Question: which of 12 crystals of space group P4/nmm has a minimum direct gap of 1.94 eV, within 0.07 eV? The minimum direct gap is calculated with rVV10 in the unnamed plane-wave code, one candidate at a time.

Values of the formation energy from earlier calculations are given for each candidate in the table below.

```
candidate  formation energy (eV/atom)
CaCdPF                          -1.81
CdPbPF                          -0.88
CdSnBr4                         -0.78
MgSnSe2                         -0.59
CdSnO2                          -1.16
SnO                             -1.44
MgZnSn2O4                       -1.64
SnPbBr4                         -0.99
PbO                             -1.24
BiBrO                           -1.38
SrSnBr4                         -1.61
Pb2SeS                          -0.63
```

The selection uses a trend seen in earlier results for crystals of space group P4/nmm: a higher formation energy mostly comes with a smaller minimum direct gap.

The search begins with CdPbPF, for which the calculated minimum direct gap is 0.98 eV.

Too low. Moving to a lower formation energy, BiBrO (-1.38 eV/atom) is calculated next and gives 2.19 eV.

The straight line through the two latest results reaches the target near a formation energy of -1.28 eV/atom. The nearest candidate left is PbO, at -1.24 eV/atom, which gives 1.99 eV.

With a deviation from 1.94 eV inside the tolerance, this crystal is the one sought.